The question addressed by these PET-OMat-S calculations in UPET is at which strain along [100] under uniaxial stress the isotopically pure lattice thermal conductivity at 300 K of AlInP2 (P-4m2) equals 33.95 W/(m K), within a tolerance of 0.04 W/(m K). Runs can be performed at -3.6, -2.4, -1.2 and 0 %, and at no settings in between.

Starting from 0 %, the first result is 34.55 W/(m K). The opening run sat at one end of the available settings, and the value it produced was too high. The remaining candidates all lie on one side, so -2.4 % comes next. Its result is 33.87 W/(m K). The runs at -2.4 % and 0 % lie on either side of the target, so -1.2 % is calculated next. This gives 33.96 W/(m K). That value is close enough to the target of 33.95 W/(m K), and no further runs are needed.

The table below lists all runs described above, in the order in which they were made.

| strain (%) | lattice thermal conductivity at 300 K, single isotopes (W/(m K)) |
|---|---|
| 0 | 34.55 |
| -2.4 | 33.87 |
| -1.2 | 33.96 |